Using UPET with PET-OMat-S, I went through 11 crystals that contain gallium one at a time to find one with a maximum zone-centre phonon frequency without LO shift of 415.08 cm⁻¹, within 40.00 cm⁻¹.

From earlier calculations, the bulk modulus of each candidate is already known:

| candidate | structure | bulk modulus (GPa) |
|---|---|---|
| TiGa2InSb4 | Pmm2 | 41 |
| Sc2AlGaN4 | I-4 | 155 |
| AlGaIn2O6 | P-6m2 | 174 |
| GaIn2Sb3 | Imm2 | 38 |
| Al4GaBN6 | P3m1 | 200 |
| Lu2Ga8Cu | P4/mmm | 71 |
| NbGaCu4O8 | I-4m2 | 70 |
| Be2AlGaIr4 | R-3m | 236 |
| BaGa2B2 | I4/mmm | 62 |
| GaBO3 | R-3c | 177 |
| Al3Ga2As4N | I-4m2 | 76 |

For crystals that contain gallium, previous results show the maximum zone-centre phonon frequency without LO shift is mostly higher where the bulk modulus is higher. We use this to pick the next candidate. I started with Sc2AlGaN4, which gives a maximum zone-centre phonon frequency without LO shift of 628.31 cm⁻¹. Too high. Going to a lower bulk modulus, I picked Al3Ga2As4N (76 GPa), which gives 463.61 cm⁻¹. A straight line through the last two results puts the target at a bulk modulus of about 53 GPa. Among the remaining candidates, BaGa2B2 comes nearest, at 62 GPa. It gives 400.95 cm⁻¹. This crystal fits the target of 415.08 cm⁻¹. The search ends here.